This search determined the biaxial strain in the (010) plane at which the volume per atom of AgCNO (Cmcm) equalled 14.980 Å³ within 0.020 Å³, using r2SCAN+D3(BJ) in the unnamed code. The available settings were limited to -0.8, 0, +0.8 and +1.6 %, and no runs were made at other values.

At 0 %, the starting point, the result was 14.664 Å³. The value so far was too low. Since stretching a crystal usually gives it more volume, the next run used +1.6 %, which gave 14.990 Å³. This was within the tolerance, and the search ended. Interpolating between the runs, exactly 14.980 Å³ would have been reached at about +1.551 %.